Calculations with PBE+U in VASP search 11 crystals of space group Fddd for a maximum atomic spin moment of 2.09 μB, within 0.20 μB. One candidate is calculated at a time. The volume per atom of every candidate is known from earlier calculations. It is listed in the following table.

```
candidate	volume per atom (Å³)
NaCrAgO3	11.55
Mn2ZnO4	11.30
Na3Mn2O4	14.53
Mn2HgO4	12.86
V2CdS2O10	12.18
K3Mn2O4	17.21
Eu2MgSi2B	22.05
CdNi2S2O10	11.27
Mn2CdO4	12.54
GdOs2C2	14.13
EuOs2Si2	19.54
```

Earlier results for crystals of space group Fddd show that those with a larger volume per atom mostly have a larger maximum atomic spin moment. This trend guided the choice of candidates.

First, CdNi2S2O10 is tried. It gives a maximum atomic spin moment of 1.77 μB. This is too low. A crystal with a larger volume per atom is next. This is V2CdS2O10, with a volume per atom of 12.18 Å³. It gives 1.95 μB. The crystal meets the condition. The search took two runs.